The search concerns which of 14 crystals of three elements has a minimum direct gap of 2.8 eV to within 0.2 eV. Candidates are evaluated one by one using PBEsol in Quantum ESPRESSO 7.5.

The following table lists the candidates together with their formation energy, taken from earlier calculations.

```
candidate                  formation energy (eV/atom)
AlGeP (P3m1)                                  -0.3292
YAlO3 (R-3)                                   -3.2631
Ga3AsP2 (Cm)                                  -0.3701
ZnCd3Se4 (Pm)                                 -0.5699
AlIn4N5 (R-3m)                                -0.0903
Y3InN4 (R-3m)                                 -1.3829
ZnSiO3 (C2/m)                                 -2.1641
LaAlO3 (cubic perovskite)                     -3.4165
NaBH4 (Cmcm)                                  -0.3196
CsCuI3 (C222_1)                               -0.8710
Sc2SnO5 (Cmcm)                                -2.8907
AlInO3 (R3c)                                  -2.3436
Mg6TeS5 (P3m1)                                -1.2896
Rb2Zr2O5 (P4/mmm)                             -2.7630
```

Candidates are selected on the basis that, for crystals of three elements, earlier results mostly link a higher formation energy with a smaller minimum direct gap.

1. The first candidate, ZnCd3Se4, yields a minimum direct gap of 0.6 eV.
2. Since this result is too low, a crystal with a lower formation energy is selected next: ZnSiO3, with -2.1641 eV/atom, which gives 2.9 eV.

The target of 2.8 eV is thus met by this crystal, and no further candidates were examined.